At which biaxial strain in the (0001) plane does the volume per atom of CdSnO3 (R32) reach 13.09 Å³, within 0.04 Å³? We answered this with calculations using PBEsol in the unnamed plane-wave code. Calculations are available only at -3, -1.5, 0, +1.5 and +3 %, so the answer is limited to these settings.

The first run, at 0 %, gives 12.88 Å³.

So far the result is too low. Because stretching a crystal usually gives it more volume, the search continued with +3 % and obtained 13.29 Å³.

By a linear estimate from the last two results the target lies near +1.5 %, so the next run was at +1.5 %, the closest available, giving 13.07 Å³.

With this the target of 13.09 Å³ is met within the tolerance, and the search is complete.